Locating the biaxial strain in the (001) plane at which AlGaO3 (C2/m) attains a prescribed minimum direct gap

Calculations with PBE0@PBE in GPAW are used to determine the biaxial strain in the (001) plane at which AlGaO3 (C2/m) attains a minimum direct gap of 5.766 eV, to within 0.020 eV. The geometries on which these values rest were obtained earlier by relaxation with PBEsol. At our disposal are runs at the settings -0.75, 0, +0.75 and +1.5 % and at no others, and it is within this set that the answer has to be found.

We begin at 0 %, where the calculation gives 6.088 eV.

The value is above the target, and a single run leaves open which way to go. A further run is therefore made at +0.75 %, with the result 5.933 eV.

The last two runs, joined by a straight line, suggest that the target is reached at about +1.56 %. We therefore take +1.5 %, the nearest setting, and obtain 5.769 eV.

This meets the target 5.766 eV within the tolerance, which concludes the search after three runs.

The table below summarises the full sequence of runs just described, from the first to the last.

<table>
<tr><th>strain (%)</th><th>minimum direct gap (eV)</th></tr>
<tr><td>0</td><td>6.088</td></tr>
<tr><td>0.75</td><td>5.933</td></tr>
<tr><td>1.5</td><td>5.769</td></tr>
</table>